### Screening crystals that contain germanium for a target effective electron mass

Among 12 crystals that contain germanium, one with an effective electron mass of 0.25 mₑ, within 0.02 mₑ, was sought. Candidates were calculated one after another with PBEsol, using VASP.

Below, each candidate is listed with its minimum direct gap, taken from earlier calculations.

```
candidate   structure  minimum direct gap (eV)
Hf2SiGeO8          Pm                      2.6
HfGeO4           R-3m                      4.5
HfGe3O8          C2/m                      2.0
Hf2GeSnO8        C2/m                      2.1
Zn2GePb2O8       C2/m                      0.5
Ge2PbC3          P3m1                      0.7
Ge2SnN4          Imma                      0.7
MgTiGeO5         Amm2                      2.9
Si2GeSnO8        C2/m                      2.5
Hf2SiGeO8        Pmmm                      1.6
Si9Ge              Cm                      0.8
CsGeI3            R3m                      0.4
```

The choice of candidates followed earlier results for crystals that contain germanium, in which a larger minimum direct gap mostly came with a larger effective electron mass.

Ge2SnN4 was calculated first. Its effective electron mass was 0.16 mₑ. The result was too low, so a crystal with a larger minimum direct gap was taken next: Si9Ge, whose minimum direct gap is 0.8 eV. It gave 0.26 mₑ. The crystal therefore met the requirement, and the search stopped here.